This section seeks the biaxial strain in the (0001) plane that brings the volume per atom of MgSiO3 (R-3) to 9.037 Å³, within 0.030 Å³. The calculations are done with PBEsol in VASP. Only the settings -1.5, 0, +1.5 and +3 % were available for the runs.

The first run, at +3 %, gives 9.252 Å³.

It is known that stretching a crystal usually gives it more volume. With the present value too high, the next run therefore uses 0 %, which yields 8.835 Å³.

The last two runs, joined by a straight line, place the target at about +1.5 %. At +1.5 %, the nearest setting to that, the result is 9.042 Å³.

Reaching 9.042 Å³ at +1.5 %, the run meets the target of 9.037 Å³. The search took three runs.

For reference, every run discussed in this section is collected in the following table in chronological order.

| strain (%) | volume per atom (Å³) |
|---|---|
| 3 | 9.252 |
| 0 | 8.835 |
| 1.5 | 9.042 |